Aim: among 16 crystals that contain niobium, find one with a density of 10.43 g/cm³, within 0.20 g/cm³. Candidates are calculated one by one with PET-OMAD-S in UPET.

Below are the candidates and their already known mean atomic mass.

```
candidate	structure	mean atomic mass (u)
NbAl2C3	Immm	30
TiTa2NbC4	R3m	69
NbV4Mo	F-43m	65
TiNbSi2	Cmmm	49
Zr2HfNbN4	P-6m2	64
LaNbO4	P-4m2	49
TaNb3Se6	Pm	93
ZrHf2Nb2N5	Immm	70
NbW2Mo	P2/m	139
NbAlC2	P-6m2	36
Nb2MoN3	P-6m2	54
TiNb2N3	Cmcm	46
TaNbCN	R3m	75
Ti2NbW3C6	C2/m	68
Ta2Nb3P5	Amm2	80
NbCo3	Cu3Au type	67
```

For crystals that contain niobium, earlier results link a higher mean atomic mass with a higher density in most cases. That trend steers the choice of candidate.

The first candidate is TiNb2N3, with a density of 7.58 g/cm³. The result falls short. Choosing a higher mean atomic mass leads to TaNbCN (75 u), which gives 11.52 g/cm³. Joining the last two points with a straight line gives a mean atomic mass near 67 u. NbCo3, with 67 u, is nearest among the rest and gives 9.69 g/cm³. A straight line through the two latest results meets the target at a mean atomic mass of about 70 u. ZrHf2Nb2N5 (70 u) is the nearest still untried, and it gives 10.53 g/cm³. This is the crystal in question, and the search ends.